## Identifying a candidate with the required Young's modulus among crystals that contain beryllium

This section searches 10 crystals that contain beryllium for one with a Young's modulus of 169.30 GPa within 8.00 GPa. Each candidate's Young's modulus is calculated in turn with MACE-MPA-0, using MACE.

The candidates and their mean nearest-neighbour distance, as obtained in earlier calculations, are tabulated below.

| candidate | mean nearest-neighbour distance (Å) |
|---|---|
| MgBe3O4 (Pm) | 1.6829 |
| Zn2BeHg2O5 (C2/m) | 1.9263 |
| ZnBe3Cd2Te3Se3 (P31m) | 2.4061 |
| YNbBe2Si2 (P-3m1) | 2.3811 |
| Mg2BeO3 (Imm2) | 1.7855 |
| Be2GeSnBi4 (I-4) | 2.6030 |
| Zn3Be2Se4S (R3m) | 2.3187 |
| Mn2BeSeS2 (P3m1) | 2.2701 |
| ZnBeCd2Se4 (Pm) | 2.4209 |
| ZnBeS2 (P-4m2) | 2.1937 |

The choice is guided by earlier results for crystals that contain beryllium, in which a larger mean nearest-neighbour distance usually accompanies a lower Young's modulus.

ZnBe3Cd2Te3Se3 is taken first, and its Young's modulus is 68.24 GPa.

This is too low, so a crystal with a smaller mean nearest-neighbour distance comes next: Zn2BeHg2O5, whose mean nearest-neighbour distance is 1.9263 Å. It gives 70.40 GPa.

The value falls short of the target, so the next candidate should have a smaller mean nearest-neighbour distance. MgBe3O4, at 1.6829 Å, gives 229.91 GPa.

Linear estimate from the last two results: mean nearest-neighbour distance about 1.7754 Å. Closest remaining candidate: Mg2BeO3, at 1.7855 Å. Result: 167.70 GPa.

This crystal is therefore the one being looked for.